Which of 15 films with (11-20) faces has a surface energy of 1.024 J/m², within 0.070 J/m²? We calculate the surface energy with PET-OMAD-S in UPET 0.3.1, one candidate at a time.

Earlier calculations give the mean nearest-neighbour distance of each candidate, as the following table lists.

| candidate | crystal structure | film | mean nearest-neighbour distance (Å) |
|---|---|---|---|
| GaInSbP(11-20) | P3m1 | 8.4 Å | 2.489 |
| Ga5Sb3As2(11-20) | R3m | 8.5 Å | 2.538 |
| Ta2CN(11-20) | P3m1 | 4.8 Å | 2.001 |
| In3SbP2(11-20) | P3m1 | 6.5 Å | 2.584 |
| W2CO(11-20) | P3m1 | 8.8 Å | 2.023 |
| MgZn2O3(11-20) | P3m1 | 4.8 Å | 1.889 |
| ZnCdTe2(11-20) | P3m1 | 4.4 Å | 2.615 |
| GeSiC2(11-20) | R3m | 7.9 Å | 1.698 |
| HgSe(11-20) | wurtzite | 8.7 Å | 2.587 |
| GaTlAsP(11-20) | P3m1 | 10.2 Å | 2.450 |
| Zr(11-20) | hcp | 9.7 Å | 3.038 |
| Zn3SeS2(11-20) | P3m1 | 5.8 Å | 2.290 |
| TiMoN2(11-20) | P-6m2 | 8.5 Å | 2.059 |
| Mg3P2(11-20) | P-3m1 | 12.4 Å | 2.554 |
| NaSbO3(11-20) | R-3 | 10.7 Å | 2.042 |

Among films with (11-20) faces, a larger mean nearest-neighbour distance mostly goes with a lower surface energy, as earlier results show. The search uses this to choose its candidates.

A first calculation for Mg3P2(11-20) yields 0.935 J/m². The result lies below the target. We therefore turn to GaInSbP(11-20), whose mean nearest-neighbour distance of 2.489 Å is smaller, and obtain 0.283 J/m². With GaInSbP(11-20), the result departs from the target despite the rule of thumb, so the mean nearest-neighbour distance alone does not settle it. Since the value is too low, we choose NaSbO3(11-20), with a smaller mean nearest-neighbour distance of 2.042 Å. The calculation gives 1.057 J/m². With this result, the search has found the crystal it needs.